**Strain along a shortest lattice vector under uniaxial stress and the electron affinity of GeSe (single layer)**

At which strain along a shortest lattice vector under uniaxial stress does the electron affinity of GeSe (single layer) come to 3.44 eV, within 0.01 eV? The question is addressed by calculations with WC, carried out in Quantum ESPRESSO 7.5. For the relaxation of the structures, which was done first, PBEsol was used. Runs can be carried out at 0, +0.8, +1.6 and +2.4 %, and at no other settings.

For the first run, at +1.6 %, the value obtained is 3.55 eV. Too high a value after one run leaves the direction open, so +0.8 % is tried next and gives 3.48 eV.

The last two runs, joined by a straight line, point to roughly +0.34 %. Since 0 % is the nearest setting available, it is calculated next and gives 3.45 eV. Since the target of 3.44 eV is met within the tolerance, the search stops here.